Task: pick out, from 12 crystals of space group Cm, one with a band gap of 3.63 eV (within 0.10 eV). The band gap comes from LDA runs in GPAW, one crystal per run. The structures were relaxed beforehand with PBEsol. The table below gives the known mean atomic mass of each candidate.

| candidate | mean atomic mass (u) |
|---|---|
| Nb2B2S7O | 37.32 |
| CdHgS2 | 94.28 |
| MgZn3Hg2Se6 | 91.29 |
| ZrWMoO8 | 45.36 |
| Ga2SbN | 68.80 |
| GaAlSb2 | 85.06 |
| Si2Ge5C3 | 45.54 |
| ScAl3N4 | 22.74 |
| KPTeH2O3 | 30.96 |
| Tl3AsSe2S | 125.44 |
| GaInB2N4 | 32.77 |
| Al4GaInN6 | 31.38 |

For crystals of space group Cm, earlier results link mean atomic mass and band gap. Where the mean atomic mass is higher, the band gap is mostly smaller. That steers the search.

Our first choice is Nb2B2S7O. The calculation gives 0.25 eV. Too low. The next candidate should have a lower mean atomic mass. We take ScAl3N4 (22.74 u), which gives 3.70 eV. So this crystal is the one sought. We stop here.